### Tuning the mean nearest-neighbour distance of GeBiSbTe4 (single layer) by biaxial strain in its plane

Target: a mean nearest-neighbour distance of 2.985 Å for GeBiSbTe4 (single layer), to within 0.002 Å. Variable: biaxial strain in its plane. Calculations: PET-OMAD-S, UPET. Calculations are available only at -2, -1, 0, +1 and +2 %.

The first run, at 0 %, gives 2.970 Å. The result is too low. The next setting, +2 %, was taken on the side indicated by the fact that stretching a crystal usually moves its atoms apart. It gave 2.986 Å. This satisfies the tolerance for the target value 2.985 Å, and the search ends after two runs. Exactly 2.985 Å corresponds, by interpolation between the runs, to about +1.87 %.